Search over pressure for the wanted lattice parameter a of MgCd2Sn3O6 (P4mm)

We want the pressure at which the lattice parameter a of MgCd2Sn3O6 (P4mm) comes to 3.920 Å, give or take 0.005 Å, and we are finding it with SevenNet-l3i5+D3(BJ) in SevenNet 0.13.0. Runs are only possible at 0, 1.5, 3 and 4.5 GPa.

We started at 0 GPa and got 3.957 Å. Our current value is too high, and pressure usually shortens the lattice parameters. That tells us which side to search, so the next setting was 3 GPa, giving 3.885 Å.

A linear estimate from the last two runs points to about 1.5 GPa. The nearest available setting is 1.5 GPa, and it gives 3.917 Å. This meets the target of 3.920 Å within the tolerance, and the search is finished.